Our task is to find the share of Sc replaced by Ga at which ScN (rock salt) has a volume per atom of 9.44 Å³, within 0.10 Å³. Calculations with r2SCAN, run in VASP 6.6.1, will answer it. We can carry out runs at 0, 25, 50, 75 and 100 % and at no other settings.

The first run, at 25 %, gives 11.08 Å³. The value is too high, but from one run we cannot tell the direction. So we try 50 %, which gives 10.61 Å³. Since we are closer but not yet there, the next run goes further, to 75 %. It gives 10.05 Å³. We moved in the right direction, but too little. The next run, further on at 100 %, gives 9.41 Å³. This result lies within the tolerance, which completes the search. An exact value of 9.44 Å³ would lie, by interpolation, at about 98.8 %.